# Screening films that contain oxygen for a given electron affinity

Among 10 films that contain oxygen, the search looks for an electron affinity of 2.6 eV, allowing 0.1 eV. Each candidate is calculated separately with LDA in CP2K 2026.2. All calculations start from structures relaxed earlier with PBE.

Known values of the band gap, from previous calculations, for all candidates:

```
candidate       crystal structure    film  band gap (eV)
Zn3CdO4(11-20)               P3m1   8.4 Å          0.893
Na4ZrCO6(100)                  C2   4.7 Å          2.378
SiO2(010)                      Cc   4.4 Å          5.929
La2O3(0001)                 P-3m1  18.5 Å          3.837
LaBO3(010)                 P2_1/m   5.1 Å          3.567
TiSnPb2O6(010)               Amm2   8.0 Å          2.100
YAlO3(11-20)                 R-3c   5.3 Å          3.823
LaInCu2O4(010)               C2/m   9.1 Å          1.145
ZrTiPb2O6(010)               Amm2   4.0 Å          1.401
NaVO3(001)                   C2/c   5.6 Å          3.050
```

Among films that contain oxygen, a larger band gap has mostly gone with a smaller electron affinity in earlier results. The search uses this as a guide.

1. For Na4ZrCO6(100), the first candidate, the electron affinity is 1.9 eV.
2. Since the value is below the target, the search moves to a smaller band gap. ZrTiPb2O6(010), at 1.401 eV, yields 3.9 eV.
3. Fitting a straight line to the last two points places the target near a band gap of 2.036 eV. TiSnPb2O6(010), with 2.100 eV, is nearest among those left and yields 3.6 eV.

Outcome: no crystal found. Taken together, the results and the search rule put the expected band gap between 2.100 eV and 2.378 eV. None of the candidates not yet computed falls in this interval. Closest value obtained: 1.9 eV, for Na4ZrCO6(100).